For TiNiSi2 (P4/mmm), a volume per atom of 12.646 Å³ is wanted, within 0.008 Å³. The strain along [001] under uniaxial stress that gives it is found from PBEsol calculations in GPAW 26.7.0. No settings other than 0, +1, +2 and +3 % can be used for the runs.

A first run at +2 % gives 12.588 Å³.

+3 % is chosen next. The reason is that the current value is too low and stretching a crystal usually gives it more volume. The run at +3 % gives 12.643 Å³. This is within the tolerance, and the search ends.